The mean nearest-neighbour distance of RuSi (P2_13) is to be brought to 2.3971 Å, within 0.0002 Å, by choosing the biaxial strain in the (001) plane. Calculations use PBE in GPAW 26.7.0. Only the settings -2.25, -1.5, -0.75 and 0 % are available for calculation.

At −0.75 %, the first run yields 2.3976 Å.

The last result was too high. The relevant physical fact is that stretching a crystal usually moves its atoms apart. Accordingly, −1.5 % was chosen next. This run gave 2.3970 Å.

This result matches the target of 2.3971 Å within the tolerance. The search ends here, after two runs.

Interpolation between the runs puts exactly 2.3971 Å at about −1.375 %.